A worked example: setting the density of Ni2Pt (P-3m1) through the biaxial strain in the (0001) plane

We wish to determine the biaxial strain in the (0001) plane that brings the density of Ni2Pt (P-3m1) to 14.28 g/cm³, to within 0.03 g/cm³. The calculations are made in Quantum ESPRESSO with PBEsol. In the present case, a calculation can be run at -3, -2, -1 and 0 % only.

We begin at 0 % and obtain 14.10 g/cm³.

Our result is too low, and we use what is known to decide the next step. As stretching a crystal usually lowers its density, the appropriate setting is -1 %. With it we obtain 14.28 g/cm³.

This lies within the tolerance, and we stop the search at this point.